## Maximum zone-centre phonon frequency without LO shift of InP (zinc blende) as a function of biaxial strain in the (001) plane

Vashishta calculations in LAMMPS locate the biaxial strain in the (001) plane that gives InP (zinc blende) a maximum zone-centre phonon frequency without LO shift of 307.00 cm⁻¹, within 1.00 cm⁻¹. The available runs cover -2, -1, 0, +1 and +2 % and no settings in between.

The first run, at 0 %, gives 320.44 cm⁻¹. The value exceeds the target. A single run gives no direction, so we try +1 % next and get 313.79 cm⁻¹. The linear estimate from the last two runs puts the target near +2.0 %. We run the closest setting, +2 %, and get 306.49 cm⁻¹. The result lies within the tolerance, which ends the search after three runs.